Question: which of 13 crystals of space group C2/m has a minimum direct gap of 0.9 eV, within 0.1 eV? We calculate the minimum direct gap one candidate at a time, using r2SCAN in GPAW.

The table below shows the formation energy for each candidate. These values come from earlier calculations.

```
candidate   formation energy (eV/atom)
KHgS                             -0.81
Pb6SeS5                          -0.68
Y5Al3N8                          -1.50
Y2Sc2InN5                        -1.61
Sr2HfSnO6                        -3.08
TlAu3S2                          -0.10
Pb4TeSe2S                        -0.61
HfTi3O8                          -3.39
Sn2SO5                           -1.39
Ti2SiGeO8                        -2.76
Zr2SiGeO8                        -2.86
Ti4Pb2O9F2                       -2.95
AgPSe2                           -0.05
```

The choice is guided by earlier results for crystals of space group C2/m. They show that a higher formation energy mostly comes with a smaller minimum direct gap. Candidate 1 is Sn2SO5. It gives 3.2 eV. Above target. The next choice is AgPSe2, with a higher formation energy of -0.05 eV/atom. Its result is 0.3 eV. Drawing a straight line through the last two results gives a formation energy of about -0.33 eV/atom. We pick TlAu3S2, whose formation energy of -0.10 eV/atom is closest. It gives 0.9 eV. This crystal meets the target of 0.9 eV within the tolerance. We stop here, after three runs.